Among 9 crystals of space group R3m that contain antimony, we searched for one with an elastic constant C13 of 26.8 GPa, within 0.3 GPa, calculating the elastic constant C13 with r2SCAN in VASP 6.6.1 for one candidate at a time.

Earlier calculations had provided the mean nearest-neighbour distance for every candidate, as summarised in the following table.

| candidate | mean nearest-neighbour distance (Å) |
|---|---|
| AgSbS2 | 2.5663 |
| GaHgSbTe | 2.6848 |
| GaHgSbS | 2.4758 |
| Al3GaSbAs3 | 2.4945 |
| GaHgSbSe | 2.5604 |
| AlInSbP | 2.4899 |
| B2SbAs | 2.1213 |
| AlHgSbSe | 2.5453 |
| GaAlSb2 | 2.6635 |

The selection relied on a trend observed earlier for crystals of space group R3m that contain antimony: where the mean nearest-neighbour distance was larger, the elastic constant C13 was mostly lower. We began with AlHgSbSe, which gave 31.4 GPa. The value lay above the target, and the search moved to a larger mean nearest-neighbour distance. The candidate GaAlSb2, with a mean nearest-neighbour distance of 2.6635 Å, gave 26.9 GPa. This value fell within the tolerance, so the crystal was accepted and the search was concluded.